Among 9 crystals of space group P-6m2 that contain carbon, I searched for one with a maximum zone-centre phonon frequency without LO shift of 648.0 cm⁻¹, within 5.0 cm⁻¹. The calculations used PBEsol in the unnamed code, one candidate per run. Earlier calculations give the bulk modulus of each candidate. Here they are:

\begin{tabular}{lr}
\hline
candidate & bulk modulus (GPa) \\
\hline
Ti4InGeC2 & 152.0 \\
Mo2GeC & 262.7 \\
NaIn2TlC2 & 50.8 \\
HfAlWC & 184.7 \\
TiNbAlC & 168.5 \\
NbVRuC & 262.8 \\
W2MoC3 & 396.6 \\
ZrAlWC & 173.6 \\
TiAlWC & 187.4 \\
\hline
\end{tabular}

Earlier results for crystals of space group P-6m2 that contain carbon show that those with a higher bulk modulus mostly have a higher maximum zone-centre phonon frequency without LO shift. I used that to choose among the candidates.

The first candidate is HfAlWC. Its maximum zone-centre phonon frequency without LO shift comes out as 672.5 cm⁻¹. The value is too high. Next came Ti4InGeC2, with a lower bulk modulus of 152.0 GPa. That gives 648.9 cm⁻¹. That matches the target of 648.0 cm⁻¹. The search ends with this crystal, after two runs.